The density across crystals that contain selenium and the search for a desired value

To identify, among 17 crystals that contain selenium, a crystal with a density of 7.404 g/cm³ to within 0.200 g/cm³, rev-vdW-DF2 calculations in VASP 6.6.1 are carried out for one candidate after another.

Each candidate's mean atomic mass is known from the outset and appears in the table that follows.

```
candidate    structure  mean atomic mass (u)
GeSnSe2         P2_1/m                 87.32
W3MoTe2SeS5         Pm                 95.16
TaSe2        CdI2 type                112.96
GaInSe2           P3m1                 85.62
As4SeS              Pc                 68.45
RuSe4             C2/m                 83.39
Ga3In5Se8         P3m1                 88.44
Sn2TeSe         Pmn2_1                111.00
ZrSn3Te3Se5       P3m1                102.08
BePb4Se4S         I4mm                118.58
NbSn3SeS7         P3m1                 62.70
WMo2Se6             Cm                 94.40
CdSnTeSe         P-6m2                109.42
Al3InSe4            Cm                 63.96
PdReTe2Se2          Pm                117.63
MoSeS               Cm                 68.99
Sc2Ge3Se6          R3m                 71.06
```

For crystals that contain selenium, previous results indicate that the density tends to be higher when the mean atomic mass is higher. This tendency informs which candidate is tried.

The first candidate is ZrSn3Te3Se5, whose density comes out at 6.032 g/cm³. This is too low, so a crystal with a higher mean atomic mass is taken next: BePb4Se4S, whose mean atomic mass is 118.58 u. It gives 7.352 g/cm³. The target of 7.404 g/cm³ is matched to within the tolerance, and the search among the crystals stops here.